## Pressure as a means of setting the density of ZrRu3C (Pm-3m)

We seek the pressure at which the density of ZrRu3C (Pm-3m) equals 10.085 g/cm³ to within 0.010 g/cm³. The calculations use PET-OMat-S as implemented in UPET. Runs are limited to 0, 2, 4 and 6 GPa, and no intermediate settings are available.

Starting at 4 GPa, we obtain 10.017 g/cm³. So far the value is too low. It is known that pressure raises the density. The search therefore moves to 6 GPa, which gives 10.091 g/cm³. The target value is thus reached within the tolerance, and the search ends at this point.